Screening crystals of four elements for a set value of band gap

Candidates from a set of 14 crystals of four elements are calculated in turn, with G0W0@PBE in VASP 6.6.1, until one has a band gap within 0.2 eV of 2.1 eV. The structures used here are those obtained by relaxation with PBE. The mean atomic mass of each candidate is already known and is listed below.

| candidate | structure | mean atomic mass (u) |
|---|---|---|
| ZnCdTeSe | P3m1 | 96.09 |
| ZrTiSn2O6 | Amm2 | 47.25 |
| ScAlIn2N4 | P3m1 | 44.70 |
| Y2AlGaO6 | R-3 | 37.05 |
| BaSrTi2O6 | Pm | 41.67 |
| Sc3AlGa2N6 | P3m1 | 32.11 |
| Na2TaNbO6 | R3 | 41.58 |
| YAl2InN4 | Pm | 39.21 |
| NaTi2BiO6 | P4mm | 42.37 |
| Ga2InAs2P | Imm2 | 72.51 |
| ZrHfTi2O8 | P2 | 41.12 |
| SrLi3GaTe4 | P-43m | 76.51 |
| MgSnB2O6 | R-3 | 26.06 |
| Zn2CdHgS4 | P3m1 | 71.50 |

Previous results for crystals of four elements relate the two properties. Those with a higher mean atomic mass mostly have a smaller band gap, and this directs the choice.

The search starts with ZrHfTi2O8, which gives 4.4 eV. The result exceeds the target. The next candidate should have a higher mean atomic mass, and Zn2CdHgS4, at 71.50 u, is chosen. It yields 1.2 eV. Since the value is too low, the search moves to a lower mean atomic mass. ZrTiSn2O6, with 47.25 u, gives 2.3 eV. The search is complete. This crystal is the one that was looked for.